Target: band gap of 2.945 eV, within 0.100 eV, among 9 crystals of space group P4/nmm that contain sulfur. Method WC, program FLEUR MaX-R8.1, one candidate per run. The crystal structures had been relaxed beforehand with PBEsol.

The candidates are listed with their known mean atomic masses:

| candidate | mean atomic mass (u) |
|---|---|
| CsNaS | 62.65 |
| KLiS | 26.03 |
| CsKS | 68.02 |
| RbLiS | 41.49 |
| NaLiS | 20.66 |
| LaCuPS | 66.37 |
| LaCuSO | 62.63 |
| LaFePS | 64.45 |
| HfSiS | 79.55 |

Among crystals of space group P4/nmm that contain sulfur, earlier results indicate that a higher mean atomic mass mostly goes with a smaller band gap. The choice of candidates was guided by this.

The search begins with CsKS, which gives 2.388 eV. Below target, hence a candidate with a lower mean atomic mass: LaCuSO (mean atomic mass 62.63 u) gives 1.548 eV. The result for LaCuSO moved away from the target, against the rule of thumb. The mean atomic mass is therefore not all that counts. The search is continued. To raise the value, KLiS is calculated (mean atomic mass 26.03 u, lower): 3.159 eV. This is too high, so a crystal with a higher mean atomic mass is taken next: RbLiS, with 41.49 u. It gives 2.884 eV. This crystal is the one sought, and the search ends here.